One by one, 15 crystals of four elements are calculated with PET-OMAD-S in UPET, with the goal of finding a volume per atom of 13.8 Å³ within 0.6 Å³.

The table below lists the mean atomic mass of each candidate, which is already known.

| candidate | mean atomic mass (u) |
|---|---|
| Sc3Ga2InN6 (C2/m) | 39.4 |
| SiGeSn4N8 (Pm) | 49.1 |
| Mg6TeSe3S2 (C2) | 47.9 |
| AlIn4BAs6 (P3m1) | 78.9 |
| TaNbCN (I-4m2) | 75.0 |
| MgTaVO6 (Cm) | 39.1 |
| HfSi6Ge3C4 (R3m) | 43.8 |
| Al3InAs3P (Pm) | 56.4 |
| Rb2NbBiO6 (Fm-3m) | 56.9 |
| CdSnSbP (R3m) | 96.0 |
| Ti2RuMoN2 (Imm2) | 53.5 |
| Li2TaSbO6 (R3) | 41.3 |
| La2SnS2N2 (P-6m2) | 69.8 |
| ReMoTe2S2 (Imm2) | 100.2 |
| Si6Ge3PbC4 (R3m) | 45.8 |

Within crystals of four elements, earlier results link a higher mean atomic mass to a larger volume per atom in most cases, which offers a guide for the search. For SiGeSn4N8, the first candidate, the calculated volume per atom is 14.7 Å³. Being above the target, this result leads us to Si6Ge3PbC4, which has a lower mean atomic mass of 45.8 u. The calculation returns 14.7 Å³. This is too high, so a crystal with a lower mean atomic mass is chosen next: HfSi6Ge3C4, with a mean atomic mass of 43.8 u. It gives 14.2 Å³. This meets the target: HfSi6Ge3C4 has a value of 14.2 Å³, and the search is complete after three runs.